At what pressure does the shear modulus of ZnCO3 (R-3c) come to 59.06 GPa, within 0.70 GPa? Calculations with PBEsol in VASP 6.6.1 answer this. The available settings are limited to 0, 2.5, 5 and 10 GPa.

We start at 0 GPa and get 55.33 GPa.

The value from the first run, made at one end of the range of settings, is too low. The remaining candidates all lie on one side of it. Taking 5 GPa next, we get 62.46 GPa.

From a straight line through the previous two runs, the estimate is about 2.6 GPa. The next run is at 2.5 GPa, as near to it as we can get, giving 59.14 GPa.

This is close enough to the target, and no further runs are needed.